# Finding the biaxial strain in the (001) plane that gives ZnCd3Se2S2 (Pm) its wanted strain normal to the plane

For ZnCd3Se2S2 (Pm), we search for the biaxial strain in the (001) plane that brings the strain normal to the plane to -1.04 %, within 0.20 %. Each run uses SevenNet-0 in SevenNet 0.13.0. Only the settings -2.4, -1.2, +1.2 and +2.4 % are available for a run, and the search stays within them.

At -1.2 %, the first calculation yields 1.12 %. The current result is too high. Since a crystal that is stretched in a plane usually gets thinner across it, the next run moves to +2.4 %, which gives -2.15 %. From a straight line through the last two points, the target lies at about +1.2 %. The nearest setting, +1.2 %, gives -1.07 %. The search ends here, since the result matches -1.04 % within the tolerance.